The thickness of a film with (10-11) faces is adjusted until the density of states near the Fermi level of CaSi2 (R-3m) lies within 0.009 states/eV per atom of 0.539 states/eV per atom. Each run uses PBEsol as implemented in Quantum ESPRESSO 7.5. The search is restricted to 9.7, 12.9, 16.1 and 19.4 Å, since runs are possible at these settings alone.

At 16.1 Å, the result is 0.350 states/eV per atom. The value falls short of the target. A second setting, 19.4 Å, is tried to see how the result responds. It gives 0.348 states/eV per atom. The change led away from the target. Reversing direction, the next run is at 12.9 Å. It gives 0.415 states/eV per atom. The last step went the right way but not far enough. The next run is at 9.7 Å, further on. It gives 0.533 states/eV per atom. This result lies within the tolerance, so the search ends here.